**Finding a crystal with a given band gap among crystals of three elements**

Which of 9 crystals of three elements has a band gap of 4.817 eV, within 0.100 eV? We calculate the band gap with B3LYP in VASP 6.6.1, one candidate at a time. The atomic positions and cell shapes were relaxed with PBEsol first. Before starting, here is the mean atomic mass of every candidate:

```
candidate  structure  mean atomic mass (u)
AlGaO3           R3m                  28.9
Zn3Te2Se       I-4m2                  88.4
Al2InAs3       I-4m2                  65.6
YVO4          I4_1/a                  34.0
ScGaO3           R3c                  32.5
Mg4CdO5        I-4m2                  29.0
HfSiC2          P3m1                  57.6
BiVO4       I4_1/amd                  54.0
Rb2CdCl4      I4/mmm                  60.7
```

We pick candidates with one trend in mind. In earlier results for crystals of three elements, a higher mean atomic mass mostly came with a smaller band gap.

For Mg4CdO5, our first candidate, the calculation gives 3.766 eV. That is too low, so the next candidate should have a lower mean atomic mass: AlGaO3, with 28.9 u. It gives 4.778 eV. That meets the target of 4.817 eV within the tolerance, so this is the crystal we wanted.